Task: find the pressure at which the volume per atom of GeBiSbTe4 (R-3m) reaches 31.002 Å³, within 0.200 Å³. Calculations use rVV10 in the unnamed code. Results can be obtained only for 0, 2, 4 and 8 GPa.

Run 1 at 0 GPa gives 33.224 Å³. The value so far is too high. Since pressure lowers the volume per atom, the next setting is 4 GPa. It gives 30.509 Å³. Bracket: 0 GPa to 4 GPa. Next setting inside the bracket: 2 GPa. Result: 31.678 Å³. No available setting hits the target. 31.002 Å³ lies between the results of the adjacent settings 2 GPa and 4 GPa, and both are outside the tolerance. The nearer one is 4 GPa, at 30.509 Å³. A linear estimate places the target at about 3.2 GPa.